## TiCoAs (half-Heusler): volume per atom against pressure

Question: at which pressure does the volume per atom of TiCoAs (half-Heusler) reach 14.208 Å³, within 0.030 Å³? Calculations with PBEsol in GPAW 26.7.0 answer it. Settings are limited to 0, 2.5, 5 and 10 GPa.

The search starts at 10 GPa, which gives 13.524 Å³. The value so far is too low. Since pressure lowers the volume per atom, the next run uses 5 GPa, which gives 13.843 Å³. From the last two runs, a straight line points to about -0.7 GPa. Running at the nearest setting, 0 GPa, gives 14.206 Å³. That is close enough to the target of 14.208 Å³, and the search stops after three runs.